To find the thickness of a film with (10-10) faces at which AlN (wurtzite) has a mean nearest-neighbour distance of 1.829 Å, within 0.002 Å, a series of PBEsol calculations was run in GPAW. Runs can be performed at 8.1, 10.8, 13.5 and 16.2 Å, and at no settings in between.

We start at 16.2 Å, where the calculation yields 1.862 Å. The opening run sat at one end of the available settings, and the value it produced was too high. The remaining candidates all lie on one side, so 10.8 Å comes next. Its result is 1.846 Å. The last step brought the value closer but not far enough, so 8.1 Å is tried next, with a result of 1.829 Å. This is within the tolerance of the target, so the search ends here.